### ZrHf2TiS8 (P-42m): adjusting the pressure to set the mean nearest-neighbour distance

To find the pressure at which ZrHf2TiS8 (P-42m) has a mean nearest-neighbour distance of 2.418 Å (within 0.002 Å), I ran LDA calculations in GPAW. The set of possible settings is fixed: 0, 2.5, 5, 7.5 and 10 GPa.

I started at 0 GPa, which gives 2.430 Å. So far the value is too high. The next setting follows from the fact that pressure usually brings the atoms closer together, which points to 2.5 GPa. Its result is 2.418 Å. With this result inside the tolerance, the search is complete after two runs.